This entry records the search for a crystal, among 16 crystals that contain tungsten, with a maximum zone-centre phonon frequency without LO shift of 391.72 cm⁻¹, within 20.00 cm⁻¹. The maximum zone-centre phonon frequency without LO shift is calculated with PET-OMat-S in UPET 0.3.1, one candidate at a time.

Earlier calculations provide the mean nearest-neighbour distance for every candidate, as given in the following table.

| candidate | structure | mean nearest-neighbour distance (Å) |
|---|---|---|
| AlPtW6 | P-4m2 | 2.57 |
| HfNb2WSi4 | Pm | 2.53 |
| RuW7 | P-4m2 | 2.60 |
| TiVWC | P6_3mc | 2.29 |
| HfTi2WO8 | Cmm2 | 1.99 |
| NbPtIrW5 | Pmm2 | 2.59 |
| VWB4 | P-6m2 | 1.91 |
| TiW2CN2 | Amm2 | 2.17 |
| Nb5WMo4 | P4/mmm | 2.80 |
| Ta5W2C7 | R-3m | 2.21 |
| NbCo4W | F-43m | 2.49 |
| W3Si4Ge2 | Cm | 2.62 |
| Ta5W3 | Cmm2 | 2.77 |
| Ta3Al2W3C4 | P-3m1 | 2.27 |
| NbW3 | Cmmm | 2.75 |
| W3Mo5N8 | P3m1 | 2.17 |

For crystals that contain tungsten, previous results show a tendency for the maximum zone-centre phonon frequency without LO shift to be lower where the mean nearest-neighbour distance is larger. This is used to guide the search.

The initial calculation, for NbPtIrW5, returns 309.81 cm⁻¹.

This lies below the target. With its smaller mean nearest-neighbour distance of 2.49 Å, NbCo4W is calculated next and gives 373.72 cm⁻¹.

With this result inside the tolerance, the crystal sought has been found after two runs.